## Search among crystals that contain hydrogen for a target minimum direct gap

It is to be determined which of 10 crystals that contain hydrogen reaches a minimum direct gap of 4.211 eV, with a tolerance of 0.100 eV. The calculations are run one candidate at a time in FLEUR MaX-R8.1, with PBEsol. The calculations were done on structures that had previously been relaxed with r2SCAN. The table below gives the known mean atomic mass of every candidate.

```
candidate,mean atomic mass (u)
CsMgBiH6 (P3m1),41.4
Na2PtH6 (Fm-3m),27.5
NaH (rock salt),12.0
Ca3H2I4 (I4/mmm),70.0
SrAlSiH (P3m1),35.9
Rb2CaH4 (I4/mmm),30.7
KMgBiH6 (P3m1),30.9
Cs2GeH6 (Fm-3m),38.3
AlHO2 (Pa-3),15.0
Li2PtH6 (Fm-3m),23.9
```

The candidates were chosen with the help of a trend seen in earlier results for crystals that contain hydrogen: where the mean atomic mass is higher, the minimum direct gap is mostly smaller.

The first candidate is NaH, for which 4.513 eV is obtained. The value lies above the target, and a candidate with a higher mean atomic mass is taken: AlHO2 (15.0 u), which gives 5.503 eV. With AlHO2, the result moved away from the target instead of toward it. The mean atomic mass is evidently not all that counts, and further candidates are tried. With the result above the target, KMgBiH6 is calculated next, as its mean atomic mass of 30.9 u is higher. This yields 2.732 eV. The linear estimate from the last two results is a mean atomic mass of about 22.4 u. The remaining candidate nearest to that is Li2PtH6, at 23.9 u, and it gave 4.385 eV. Fitting a straight line to the last two results gives a mean atomic mass of about 24.6 u. So Na2PtH6 is next, at 27.5 u. Its result is 4.222 eV. This crystal is therefore the one that was sought, and the search ends after five runs.